## Looking among crystals that contain hafnium for one with a given mean nearest-neighbour distance

Here 13 crystals that contain hafnium are screened for a mean nearest-neighbour distance of 2.3015 Å, with a tolerance of 0.0200 Å, by calculating one candidate after the other with LAK in VASP.

Below are the candidates together with their mean atomic mass, which is known already.

| candidate | structure | mean atomic mass (u) |
|---|---|---|
| Ba2HfTiO6 | Fm-3m | 59.70 |
| BaSrHfTiO6 | F-43m | 54.73 |
| Zr2HfN3 | P-3m1 | 67.16 |
| HfC | zinc blende | 95.25 |
| HfTaN2 | P-6m2 | 96.86 |
| ZrHf4PC4 | R3m | 88.42 |
| Hf4CoIr3Sb4 | P-43m | 153.05 |
| HfSiGe2 | P-4m2 | 87.96 |
| HfAu2 | I4/mmm | 190.81 |
| HfSiGe2O8 | Immm | 39.99 |
| BaSrHfSnO6 | F-43m | 61.81 |
| HfNb3Si3Ge | Pm | 76.76 |
| Hf4BN3 | Pm-3m | 95.85 |

Earlier results for crystals that contain hafnium show that those with a higher mean atomic mass mostly have a larger mean nearest-neighbour distance, which helps guide the choice of the next candidate.

Hf4CoIr3Sb4 was calculated first and gives a mean nearest-neighbour distance of 2.6886 Å. Being too high, this calls for a candidate with a mean atomic mass that is lower. Hf4BN3, at 95.85 u, gives 2.3080 Å. That matches the target of 2.3015 Å, and the search ends after two runs.